The mean nearest-neighbour distance of Ti6TaVC4 (Cm) depends on the pressure. We look for the setting that gives 2.0665 Å, within 0.0010 Å. Each run uses r2SCAN in the unnamed plane-wave code. Our data set gives results at 0, 3, 6 and 9 GPa only.

Run one uses 0 GPa and yields 2.0731 Å. Our current result is too high. Because pressure usually brings the atoms closer together, we choose 6 GPa next. That run gives 2.0594 Å. A straight line through the last two runs reaches the target at about 2.9 GPa. The nearest available setting is 3 GPa. It gives 2.0661 Å. This meets the target of 2.0665 Å. The search ends.

Each run from the steps above has one row in the table. The rows follow the order of the runs.

| pressure (GPa) | mean nearest-neighbour distance (Å) |
|---|---|
| 0 | 2.0731 |
| 6 | 2.0594 |
| 3 | 2.0661 |